Search over biaxial strain in the (001) plane for the minimum direct gap of HfTiO4 (P2_1)

Which biaxial strain in the (001) plane brings the minimum direct gap of HfTiO4 (P2_1) to 2.515 eV, within 0.006 eV? PBEsol calculations in VASP 6.6.1 are made at several settings to find out. Runs are available only at -1.6, -0.8, 0, +0.8 and +1.6 %.

Starting at 0 % gives a value of 2.560 eV. The value is above the target. To find the direction, a second run is made at −1.6 %, giving 2.625 eV. By a straight line through the two latest values, the target lies at about +1.11 %. At +0.8 %, the nearest setting, the result is 2.527 eV. Since the target was not yet reached, the search goes further to +1.6 %, which gives 2.496 eV. Settings +0.8 % and +1.6 % are next to each other and their results enclose the target of 2.515 eV. Neither is close enough. The closer of the two is +0.8 %, at 2.527 eV. On a straight line between them, the target lies near +1.11 %.